This page records a search for the biaxial strain in the (001) plane that brings the density of states near the Fermi level of BaPd2Sb2 (P4/mmm) to 0.563 states/eV per atom (tolerance 0.010 states/eV per atom), using PBEsol as implemented in CP2K. Calculations are available only at -2, -1, 0, +1 and +2 %.

At 0 %, the initial calculation yields 0.490 states/eV per atom. A second run at +1 % is needed to find the direction, since the value so far is too low. It returns 0.435 states/eV per atom. Fitting a straight line to the two most recent points suggests about -1.3 %. The closest setting that can be used is -1 %, where the result is 0.569 states/eV per atom. This agrees with the target of 0.563 states/eV per atom within the tolerance, and the search ends after three runs.